For CaHf2W2S6 (P4/mmm), the pressure is sought that yields a volume per atom of 18.1 Å³, with a tolerance of 0.1 Å³. Answers are obtained from PBEsol calculations carried out with VASP. Calculations could be carried out only at 0, 5, 10 and 15 GPa.

At 0 GPa, the first result is 19.0 Å³. The current value is too high. As pressure lowers the volume per atom, the appropriate next setting is 10 GPa, for which the calculation returned 17.4 Å³.

A linear estimate from the last two runs gives about 5.6 GPa. The nearest setting that can be used is 5 GPa, yielding 18.1 Å³. This value lies within the tolerance, and the search therefore ends after three runs.